Search for the pressure that gives Nb3V2N5 (R-3m) a target volume per atom

At which pressure does Nb3V2N5 (R-3m) have a volume per atom of 10.148 Å³? A deviation of up to 0.010 Å³ is accepted. The search uses PET-OMat-S calculations run in UPET. Only the settings 0, 2, 4 and 6 GPa are available for runs.

Run 1: 4 GPa. Result: 10.013 Å³.

The current value is too low. It is known that pressure lowers the volume per atom. The next setting is chosen on that basis. The run uses 0 GPa. It gives 10.152 Å³. The tolerance is met. The search concludes with two runs in total.